The search concerns Si5GeC4 (I-4) and asks which biaxial strain in the (001) plane brings its maximum zone-centre phonon frequency without LO shift to 781 cm⁻¹, within 2 cm⁻¹. The answer is obtained from PET-OMAD-S+D3(BJ) calculations in UPET. Calculations are available only at -1, -0.5, 0, +0.5 and +1 %.

Initially, a run is made at −1 %. It returns 801 cm⁻¹. A value that is too high at the very edge of the range leaves only one direction open. Accordingly, −0.5 % is tried next, with a result of 793 cm⁻¹.

The direction of the last step was correct, but its size was not sufficient. A run further on, at 0 %, yields 782 cm⁻¹. With this result inside the tolerance, the search is complete after three runs.

The runs described above are listed below in the order in which they were carried out.

| strain (%) | max. phonon at Γ, no LO shift (cm⁻¹) |
|---|---|
| −1 | 801 |
| −0.5 | 793 |
| 0 | 782 |